The task is to pick out, from 11 crystals that contain lead, one that has a shear modulus of 25.5 GPa within 2.0 GPa. We calculate the shear modulus for a single candidate at a time with PET-OMat-S, run in UPET 0.3.1. The table below lists the mean nearest-neighbour distance of all candidates, taken from calculations done earlier.

```
candidate,mean nearest-neighbour distance (Å)
Si5PbC6 (P31m),1.922
ZnCd3PbTe4Se (C222),2.772
Co3Pb2 (R-3m),2.577
Cs2GePbI6 (P4/mmm),3.303
Na2PbPN (P4/mmm),2.510
Cs2Pb2I3Br3 (Pmmm),3.318
PtSnPb4C4 (P3m1),2.338
Fe2Co4GePb (P4/mmm),2.513
Mg7PbTe2Se6 (Amm2),2.644
Ge2SnPb3C2 (P3m1),2.452
MgPb2S3 (P-3m1),2.828
```

To choose among the candidates, we rely on earlier results for crystals that contain lead. In those, a larger mean nearest-neighbour distance has mostly been accompanied by a lower shear modulus. For Mg7PbTe2Se6, the first candidate, the result is 9.5 GPa. That falls short of the target, so we move to a smaller mean nearest-neighbour distance and calculate Na2PbPN (2.510 Å). The result is 21.8 GPa. From a linear estimate based on the last two results, the target lies at a mean nearest-neighbour distance of about 2.470 Å. Among those left, Ge2SnPb3C2 is nearest (2.452 Å) and gives 25.0 GPa. So this is the crystal we were looking for, with a result close enough to 25.5 GPa. The search took three runs.